Here's a search through 10 crystals that contain yttrium for a minimum direct gap of 2.57 eV (tolerance 0.10 eV). Each minimum direct gap is an HSE06@PBE calculation in GPAW, done one candidate at a time. The crystal structures were relaxed beforehand with a different method, PBEsol.

These are the candidates, along with their mean atomic mass, which is already known:

| candidate | structure | mean atomic mass (u) |
|---|---|---|
| Y3AlO6 | Cm | 39.0 |
| KYSe2 | R-3m | 71.5 |
| YAl2Ga2InAs6 | Cm | 70.6 |
| YIn3O6 | R3 | 52.9 |
| LaYSe3 | P3m1 | 92.9 |
| LaYSi2O7 | C2 | 36.0 |
| LaYNb2O8 | C2 | 45.1 |
| YAlS3 | R-3c | 42.4 |
| LaYAl2O6 | Imm2 | 37.8 |
| YAl2InN4 | P2/m | 39.2 |

Earlier results for crystals that contain yttrium show that a higher mean atomic mass mostly goes with a smaller minimum direct gap, so that's a useful guide for picking the next candidate. Starting with KYSe2, the calculated minimum direct gap is 3.73 eV. Too high. Moving to a higher mean atomic mass, the next candidate is LaYSe3 (92.9 u), which gives 2.56 eV. This crystal fits 2.57 eV, which means the search is over after two runs.